The task is to find which of 14 crystals of space group Pm has an effective hole mass of 0.47 mₑ, within 0.06 mₑ. The effective hole mass is calculated for one candidate at a time, with LDA in VASP 6.6.1. Earlier calculations give the band gap for every candidate. They are listed below.

```
candidate      band gap (eV)
BaCaHf2O6              3.344
BaCaTi2O6              2.002
Ba4I5Cl3               3.313
Mg3ZnCd4S8             1.722
ZrSi5N8                2.636
Si2GeN4                3.742
HfGe3Sn4N8             0.897
Zn3BeCd4Se8            0.842
HfSi5N8                2.931
Cd8Se7S                0.511
Zn8Cd2TeSe4S5          0.855
AlGaSbP                0.302
BaCaZr2O6              3.022
BaZr2PbO6              3.272
```

Among crystals of space group Pm, a larger band gap mostly goes with a larger effective hole mass. The search uses this to pick candidates. A first calculation for HfSi5N8 yields an effective hole mass of 1.23 mₑ. The target is lower than this. A smaller band gap is needed. HfGe3Sn4N8, with 0.897 eV, yields 0.50 mₑ. The result matches the target of 0.47 mₑ within the tolerance. The search ends with this crystal.